One of 9 crystals of three elements is wanted whose minimum direct gap is 2.098 eV within 0.200 eV. The minimum direct gap comes from PBE0@PBE runs in GPAW, one crystal per run. Geometries come from an earlier relaxation with PBEsol.

Already available for every candidate is its mean atomic mass:

| candidate | structure | mean atomic mass (u) |
|---|---|---|
| CaCd2As2 | P-3m1 | 83 |
| Mg2SnO4 | Pbam | 33 |
| NaLiS2 | P6_3/mmc | 24 |
| Mg2ZnO3 | Immm | 27 |
| Li5BrCl4 | Immm | 26 |
| Ca3In2P4 | Pnnm | 53 |
| SiGe3O8 | R-3 | 31 |
| Ba3ReH7 | P6_3/mmc | 55 |
| Si2GeC | I-42d | 35 |

In earlier results for crystals of three elements, mean atomic masses and minimum direct gaps mostly move in opposite directions: a higher mean atomic mass, a smaller minimum direct gap. The selection follows this trend. NaLiS2 comes first and gives 2.713 eV. The value exceeds the target, so the next candidate has a higher mean atomic mass. SiGe3O8, at 31 u, gives 4.045 eV. With SiGe3O8 the result moved the wrong way, which shows that the mean atomic mass does not account for everything. Since that is too high, Ca3In2P4, with a higher mean atomic mass of 53 u, is next. Result: 2.136 eV. This crystal matches the target value 2.098 eV, so the search stops after three runs.